The aim here is to find the biaxial strain in the (0001) plane that gives Al (hcp) a volume per atom of 16.254 Å³, within 0.007 Å³. I ran the calculations with PBE in VASP. Runs can be done at -2.4, -1.6, -0.8 and 0 % and at no other setting.

The search began at -2.4 %, with a result of 16.238 Å³. The current value is too low. Stretching a crystal usually gives it more volume, so I chose -1.6 % as the next setting. It gave 16.255 Å³. Since this lies within the tolerance, no further runs were needed. The search took two runs in total.